This section follows a search for the strain along [111] under uniaxial stress that brings the volume per atom of NaLiS (half-Heusler) to 20.293 Å³, with a tolerance of 0.004 Å³, based on PW91 runs in SIESTA. Runs are available at 0, +0.8, +1.6 and +2.4 % and at no other settings, which means the setting in question can only be one of these.

The initial run is made at +2.4 % and gives 20.312 Å³. It is known that stretching a crystal usually gives it more volume. With the current value too high, this pointed the search toward +0.8 %, and the run there gave 20.267 Å³.

A linear estimate from the last two results places the target near +1.72 %. The closest setting available is +1.6 %, where the value is 20.294 Å³. The result is within the tolerance of the target, which concludes the search.